This search aims to find which of 11 crystals that contain tin reaches a Young's modulus of 155.2 GPa, to within 7.0 GPa. The calculations use MACE-MPA-0 in MACE, one crystal after another.

Each candidate's volume per atom has been calculated before, and those values are collected below.

| candidate | structure | volume per atom (Å³) |
|---|---|---|
| ZnCuSn2O6 | R3 | 11.8 |
| Si3Sn9O16 | C222 | 14.9 |
| GeSn2S3 | P-3m1 | 23.4 |
| V2SiSnO8 | Imm2 | 10.3 |
| SiGeSn4N8 | Pm | 15.1 |
| IrSnO4 | Cmmm | 12.0 |
| ZrSi4Sn3S2O14 | Pm | 13.3 |
| Na2SnBiAsS6 | P3 | 24.7 |
| CdCu2Sn | P-6m2 | 19.2 |
| CoNiSn2 | Pnnm | 17.4 |
| CuSnO3 | Pca2_1 | 11.3 |

Among crystals that contain tin, the volume per atom and the Young's modulus tend to move in opposite directions in earlier results, so a larger volume per atom points to a lower Young's modulus. This helps decide where to look. For ZnCuSn2O6, the first crystal tried, the result is 131.9 GPa. Being too low, the result points towards a smaller volume per atom, so V2SiSnO8 is tried next. Its volume per atom is 10.3 Å³, and it yields 264.3 GPa. A straight line through the last two results puts the target at a volume per atom of about 11.5 Å³. Of the crystals left, CuSnO3 comes closest with 11.3 Å³, and it gives 153.1 GPa. That falls inside the tolerance, so this is the crystal the search set out to find.